This section seeks the biaxial strain in the (010) plane that brings the band gap of In2Ge2O7 (C2/m) to 1.55 eV, within 0.01 eV. The calculations are done with PBE in GPAW. Within this work, runs are possible at 0, +1.2, +2.4 and +3.6 % and at no other settings.

With 0 % as the first setting, the result is 1.79 eV. A value that is too high at an end of the range leaves just one direction to go. So the search moves to +2.4 %. This run gives 1.64 eV. Drawing a straight line through the last two results puts the target at about +3.8 %, so the next run is at +3.6 %, the nearest setting available. It gives 1.55 eV. This is within the tolerance, so the search ends here.